Goal: the thickness of a film with (101) faces that brings the electron affinity of BaSrH4 (P4/mmm) to 2.433 eV, within 0.050 eV. Each run is a calculation with PBEsol in Quantum ESPRESSO. The structures used here come from earlier relaxations with PBE. The setup allows runs at 3.5, 7.1, 10.6 and 14.1 Å, with no settings in between or beyond these.

The run at 10.6 Å comes out at 2.774 eV. This is above the target. To see how the value responds, I run at 7.1 Å as well and get 2.402 eV. That is close enough to the target of 2.433 eV, and the search stops after two runs.